The question addressed here is at which pressure the lattice parameter a of TaB2 (P6/mmm) equals 3.089 Å to within 0.001 Å. Calculations with PBE in SIESTA are used to answer it. The available runs are restricted to the settings 0, 2, 4 and 6 GPa.

At 0 GPa, the first run yields 3.106 Å. It is known that pressure usually shortens the lattice parameters. With the present value too high, the appropriate next setting is 4 GPa, and it gives 3.094 Å. The last two results, joined by a straight line, reach the target at roughly 5.7 GPa. At 6 GPa, the nearest available setting, the result is 3.088 Å. This lies within the tolerance, and the search is complete after three runs.